## Searching crystals of space group Amm2 for a given band gap

We want to find, among 9 crystals of space group Amm2, a crystal with a band gap of 7.244 eV, allowing 0.200 eV either way. The band gap is calculated one candidate after another with DD-RSH-CAM in VASP. Before these calculations, the structures were relaxed with HSE06, a different method. Before any calculation, the mean atomic mass of all candidates is known. It is listed below.

| candidate | mean atomic mass (u) |
|---|---|
| BaTiO3 | 46.6 |
| Mg2ScCuS4 | 35.7 |
| Li8TiSnO8 | 19.4 |
| Li8SnPbO8 | 28.3 |
| Li8SiSnO8 | 18.4 |
| Zn4AlGaAg2Se8 | 75.4 |
| B8SbAsP6 | 29.3 |
| Li8ZrSnO8 | 21.9 |
| Li8GeSnO8 | 20.8 |

For crystals of space group Amm2, earlier results indicate that mean atomic mass and band gap mostly run against each other. A higher mean atomic mass tends to mean a smaller value of band gap, and we let this steer the search.

The first candidate is BaTiO3, and its band gap comes out as 5.040 eV. This is too low, so we turn to a crystal with a lower mean atomic mass: Li8SnPbO8, whose mean atomic mass is 28.3 u. It gives 5.237 eV. Since the result is too low, we choose Li8SiSnO8, whose mean atomic mass of 18.4 u is lower. The calculation gives 7.501 eV. A straight line through the last two results puts the target at a mean atomic mass of about 19.5 u. Of the candidates left, Li8TiSnO8 comes nearest with 19.4 u, and it gives 7.203 eV. This is the crystal we were looking for, and it took four runs to find it.